## A crystal among germanium-doped crystals with the target substitution energy

Here is how I searched 12 germanium-doped crystals for a substitution energy of 0.70 eV, to within 0.10 eV. Each candidate was calculated separately with PBEsol in VASP.

The table below lists the distance to the site's neighbours of each candidate, which I took from earlier calculations.

```
candidate   crystal structure                                                             defect  mean distance to neighbours (Å)
Al2InN3                  P3m1                                         Ge-doped, cell of 36 atoms                            1.912
Pt2Si                  I4/mmm                                         Ge-doped, cell of 24 atoms                            2.514
Ni2SiO4                spinel                                         Ge-doped, cell of 28 atoms                            1.790
Y3TlC                   Pm-3m                                         Ge-doped, cell of 40 atoms                            3.413
Si3N4                    P31c                                         Ge-doped, cell of 28 atoms                            2.245
Ga5InAs4P2               P3m1                                         Ge-doped, cell of 36 atoms                            2.501
Al4Sb3P                  Pmm2  Ge-doped, +2% biaxial strain in the (001) plane, cell of 32 atoms                            2.503
AlGa2InS6                  R3                                         Ge-doped, cell of 30 atoms                            2.539
Co3Sn2S2                 R-3m                                         Ge-doped, cell of 28 atoms                            2.533
Hf2TiCN2                 P3m1                                         Ge-doped, cell of 24 atoms                            2.419
Li6Tl5Cd                 P3m1                                         Ge-doped, cell of 36 atoms                            3.062
Al4InAs2P3               Imm2                                         Ge-doped, cell of 30 atoms                            2.419
```

I chose with one rule in mind: for germanium-doped crystals, earlier results show the distance to the site's neighbours and the substitution energy mostly move in opposite directions, so a larger distance to the site's neighbours points to a lower substitution energy. First up was Ge-doped Y3TlC, at -0.46 eV. Too low. Next I took Ge-doped Li6Tl5Cd, whose distance to the site's neighbours is smaller (3.062 Å), and got 0.08 eV. The last two points, on a straight line, suggest a distance to the site's neighbours of about 2.659 Å. Among those left, Ge-doped AlGa2InS6 is nearest with 2.539 Å. It came out at 1.22 eV. After three runs, I have to stop the search without a match. Going by the results so far and the rule I used to pick candidates, the crystal we want should have a distance to the site's neighbours between 2.539 Å and 3.062 Å, but none of the candidates I haven't tried yet falls in that range. The closest I got was Ge-doped AlGa2InS6's, at 1.22 eV.